Which of 10 crystals of two elements has a band gap of 6.23 eV, within 0.20 eV? The band gap is calculated with PBEsol in PySCF, one candidate at a time. Relaxation of the structures had been done earlier, with LDA. For all candidates, the mean atomic mass is known in advance:

```
candidate,mean atomic mass (u)
SiO2 (Fd-3m),20
HfO2 (P2_1/c),70
Al2O3 (R-3c),20
GeSn (wurtzite),96
Si3N4 (Fd-3m),20
BaI2 (Pnma),130
GeO2 (Fd-3m),35
Zr3N4 (Fd-3m),47
PtSn4 (Ccce),134
EuGe2 (P6/mmm),99
```

In earlier results for crystals of two elements, mean atomic masses and band gaps mostly move in opposite directions: a higher mean atomic mass, a smaller band gap. The selection follows this trend. Starting with HfO2, the band gap comes out at 4.01 eV. The value falls short of the target, so the next candidate has a lower mean atomic mass. GeO2, at 35 u, gives 2.63 eV. GeO2 breaks the rule of thumb: its result lies further from the target, so more than the mean atomic mass plays a part. Since that is too low, Al2O3, with a lower mean atomic mass of 20 u, is next. Result: 6.23 eV. The crystal fits the target 6.23 eV. The search is finished.